## Which of the crystals of space group P3m1 that contain phosphorus reaches the wanted basal-plane lattice thermal conductivity at 300 K?

Which of 12 crystals of space group P3m1 that contain phosphorus has a basal-plane lattice thermal conductivity at 300 K of 14.64 W/(m K), within 2.00 W/(m K)? We calculate the basal-plane lattice thermal conductivity at 300 K one candidate at a time with r2SCAN in the unnamed plane-wave code. We already know the mean atomic mass of all candidates, as the following table shows.

```
candidate    mean atomic mass (u)
In6SbAs3P2                  91.45
Ga4AsP3                     55.84
Ga2In4As3P3                 76.37
Ga5InP6                     54.11
Al6Sb2AsP3                  47.77
Ga6Sb2AsP3                  69.14
Ga3SbAsP                    72.80
Ga2InSb2P                   88.13
In3SbAsP                    95.35
Al6As5P                     47.29
In6Sb2AsP3                  91.69
AlIn3P4                     61.92
```

Earlier results for crystals of space group P3m1 that contain phosphorus show that those with a higher mean atomic mass mostly have a lower basal-plane lattice thermal conductivity at 300 K, and this guides the choice.

Our first calculation, for Ga2In4As3P3, yields a basal-plane lattice thermal conductivity at 300 K of 19.43 W/(m K). Too high. We therefore turn to In6SbAs3P2, whose mean atomic mass is higher at 91.45 u, and obtain 14.77 W/(m K). The result identifies this crystal as the one sought, which completes the search.